How to pick, from crystals that contain potassium, a crystal with a given maximum zone-centre phonon frequency without LO shift

Here we search among 10 crystals that contain potassium for a crystal with a maximum zone-centre phonon frequency without LO shift of 550 cm⁻¹, give or take 40 cm⁻¹. Each candidate is calculated separately with PBEsol in VASP 6.6.1.

The volume per atom of each candidate is already known from earlier calculations, and the table below lists it.

```
candidate,volume per atom (Å³)
KHF2 (R-3m),16.96
K3TaNb2O9 (P4/mmm),12.68
KLaHf2O6 (P4/mmm),13.58
K2BaS2 (P-3m1),31.67
Cs2K3AgTeO2 (P-4m2),33.23
K2TaBiO6 (Amm2),13.71
KYF4 (R-3m),15.66
K2Be2BiAs (P-6m2),25.63
KCd2BO3F2 (R32),19.70
KSnSb (P6_3mc),35.88
```

A helpful pattern comes from earlier results for crystals that contain potassium: when the volume per atom is larger, the maximum zone-centre phonon frequency without LO shift is mostly lower. We use this to decide where to look. A first calculation for KHF2 gives 1652 cm⁻¹. To bring the value down toward the target, we pick a crystal with a larger volume per atom, namely Cs2K3AgTeO2 with 33.23 Å³. It yields 524 cm⁻¹. That is close enough to 550 cm⁻¹, which makes this crystal the one we wanted. We needed two runs to find it.